The task is to find, among 13 crystals that contain tantalum, one whose density of states near the Fermi level equals 0.58 states/eV per atom to within 0.01 states/eV per atom. Candidates are calculated one after another with LDA, using FLEUR. The geometries were not optimised in these calculations but taken from an earlier relaxation with r2SCAN. As a guide, the following table gives the mean atomic mass of each crystal, already known.

| candidate | mean atomic mass (u) |
|---|---|
| TaAlNi2 (Heusler) | 81.3 |
| Ta2Ru3MoSi3 (Amm2) | 93.9 |
| TaMo (Cmmm) | 138.4 |
| HfTaSi (Fmmm) | 129.2 |
| TaNb2N3 (Immm) | 68.1 |
| HfTaVN3 (P-6) | 75.4 |
| Ta3Nb (Cmmm) | 158.9 |
| Hf2TaVSi4 (Pmmm) | 87.7 |
| TaSiC2 (P-4m2) | 58.3 |
| TaMo2 (P4/mmm) | 124.3 |
| Ta4NbN5 (P-6m2) | 88.7 |
| TaGe (rock salt) | 126.8 |
| HfTi2TaSi4 (Pmmm) | 70.9 |

Among crystals that contain tantalum, previous calculations indicate that a higher mean atomic mass usually goes with a higher density of states near the Fermi level. This trend informs which candidate to examine next.

The search starts with TaNb2N3, which gives 0.47 states/eV per atom. The result falls short of the target, and the search turns to a higher mean atomic mass. The choice is TaAlNi2, at 81.3 u, which yields 0.58 states/eV per atom. This crystal is therefore the one sought, and the search ends here.